Calculations with PBE in VASP 6.6.1 are used to find the pressure that brings the maximum atomic spin moment of MnNi2Ge (Heusler) to 3.32 μB, within 0.01 μB. Calculations can be done at 0, 2.5, 5, 7.5 and 10 GPa and at no other setting.

The first run, at 7.5 GPa, gives 3.35 μB.
With the value too high and the direction unknown after one run, the next run is at 10 GPa. It yields 3.32 μB.
The result lies close enough to 3.32 μB, so the search stops after two runs.